This search goes through 14 crystals of two elements, calculating one density of states near the Fermi level at a time with TPSS in Quantum ESPRESSO, until one comes within 0.040 states/eV per atom of 1.564 states/eV per atom. The crystal structures were relaxed beforehand with r2SCAN, a different method from the one used for these calculations.

For every candidate, the mean atomic mass is already known. It is given in the following table.

```
candidate,structure,mean atomic mass (u)
TaMo3,Cu3Au type,117.20
TaC,rock salt,96.48
YH2,fluorite,30.31
PdO,rock salt,61.21
LaB6,Pm-3m,29.11
TaMo7,C2/m,106.57
ZrC,rock salt,51.62
WP,WC type,107.41
NaS,CsCl type,27.52
SiC,rock salt,20.05
WSi2,I4/mmm,80.00
WN,WC type,98.92
YB6,Pm-3m,21.97
ZrAg,R-3m,99.55
```

We can narrow the search with a trend seen in earlier results for crystals of two elements: those with a higher mean atomic mass mostly also have a higher density of states near the Fermi level.

The first candidate is ZrC, with a density of states near the Fermi level of 0.151 states/eV per atom. Too low. The next choice is TaMo3, with a higher mean atomic mass of 117.20 u, and it yields 1.539 states/eV per atom. With a result this close to 1.564 states/eV per atom, this crystal is the answer, found after two runs.